We sought, among 12 crystals of two elements, a crystal with a volume per atom of 15.95 Å³ to within 0.50 Å³. Candidates were calculated one after another with PBE using VASP. The mean atomic mass of each candidate is already known and is listed below.

```
candidate   structure  mean atomic mass (u)
Ga2S3              Cc                  47.1
InSe            Fd-3m                  96.9
Be4Pd           Pm-3m                  28.5
Ta2Ga          P6/mmm                 143.9
Ga3S       Cu3Au type                  60.3
BeTe3           Fm-3m                  98.0
Li3H8            P3m1                   2.6
Rh3N       Cu3Au type                  80.7
InPd        CsCl type                 110.6
Re2Br            R-3m                 150.8
MoSi7           P-6m2                  36.6
SiGe2           P-62m                  57.8
```

Earlier results establish a tendency within crystals of two elements: those with a higher mean atomic mass mostly have a larger volume per atom. The candidates were chosen with this in mind. The first candidate, SiGe2, gives a volume per atom of 17.95 Å³. Since the result is too high, MoSi7, whose mean atomic mass is lower at 36.6 u, was calculated next, giving 16.07 Å³. With the tolerance met, this crystal is identified as the one sought.